The aim here is to find the biaxial strain in the (0001) plane at which SiGe5 (P3m1) has an in-plane stress of -4.09 GPa, to within 0.40 GPa, using Tersoff in LAMMPS. The choice is restricted to the settings -2, -1, +1 and +2 %, since runs are possible at these values only.

A first calculation at +1 % yields 1.82 GPa. So far the value is too high. Since more stretching needs more tensile stress, the next run moves to the side that this points to, with -2 %, and gives -4.06 GPa. Since this lies within the tolerance, no further runs are needed.